Which of 15 crystals of space group P-3m1 has an electronic permittivity of 5.046, within 0.300? The electronic permittivity is calculated with PBEsol in the unnamed plane-wave code, one candidate at a time.

Earlier calculations give the minimum direct gap of each candidate, as listed below.

```
candidate   minimum direct gap (eV)
Cs5RbI6                        3.88
Ba3SeS2                        2.06
Sr2MgS3                        3.05
Y2O3                           4.55
MgBe2N2                        5.03
Rb4TaGaF12                     4.28
Y2Se3                          1.51
Ba3HfTi2O9                     2.31
MgBe2P2                        2.68
MgBe2As2                       2.42
SrMg2F6                        6.38
As2O3                          1.68
Ba2Ti3PbO9                     2.09
Ba2SrF6                        6.77
Cs5RbBr6                       4.30
```

Within crystals of space group P-3m1, minimum direct gap and electronic permittivity mostly move in opposite directions in earlier results, with a larger minimum direct gap giving a lower electronic permittivity. This guides which candidate comes next. The search starts with MgBe2As2, which gives 10.809. Too high, so the search moves to a larger minimum direct gap. Y2O3, at 4.55 eV, gives 4.502. A linear estimate puts the target near a minimum direct gap of 4.37 eV, so Cs5RbBr6, the nearest remaining at 4.30 eV, comes next. The result is 2.648. Cs5RbBr6 goes the wrong way, which shows that minimum direct gap is not all that matters. The search continues from here. Since the value is too low, MgBe2P2 follows, with its smaller minimum direct gap of 2.68 eV. The result is 9.771. By a straight line through the last two results, the target lies at a minimum direct gap of roughly 3.75 eV. Next is Cs5RbI6 (3.88 eV), with a result of 2.877. A straight line through the last two results puts the target at a minimum direct gap of about 3.50 eV. Of those left, Sr2MgS3 comes nearest (3.05 eV), and it gives 5.235. This crystal meets the target within the tolerance, which ends the search.